Which value of the biaxial strain in the (0001) plane gives In4Se3S (P3m1) the wanted density

This section finds the biaxial strain in the (0001) plane that gives In4Se3S (P3m1) a density of 5.44 g/cm³, within 0.01 g/cm³. All runs used PBE+D3(BJ) as implemented in VASP. Only -2, -1, 0, +1 and +2 % are available as settings for the runs.

We started at -1 %. This gives 5.36 g/cm³. The current result is too low. Because stretching a crystal usually lowers its density, the search moved to -2 %, which gave 5.43 g/cm³. The search stops here, since the result matches 5.44 g/cm³ within the tolerance.